The aim is to find which of 12 crystals of the CsCl type has a maximum zone-centre phonon frequency without LO shift of 89.55 cm⁻¹, to within 10.00 cm⁻¹. The maximum zone-centre phonon frequency without LO shift is calculated with r2SCAN in VASP, one candidate at a time. The following table lists the volume per atom of the candidates, drawn from calculations carried out earlier.

```
candidate  volume per atom (Å³)
FePt                     14.191
LaAg                     27.747
FePd                     14.049
AlFe                     11.559
ScAu                     19.423
BeCo                      8.521
VPt                      15.135
AgW                      16.347
NbCu                     15.023
ThAs                     24.331
TiOs                     14.655
CsK                      98.053
```

Previous work on crystals of the CsCl type shows that a larger volume per atom usually goes with a lower maximum zone-centre phonon frequency without LO shift. Within crystals of the CsCl type, this serves as a guide when choosing which candidate to calculate.

The search starts with ScAu, which gives 146.25 cm⁻¹. This is too high, so the next candidate has a larger volume per atom: LaAg, with 27.747 Å³. It gives 94.65 cm⁻¹. This crystal matches the target within the tolerance and is the one sought.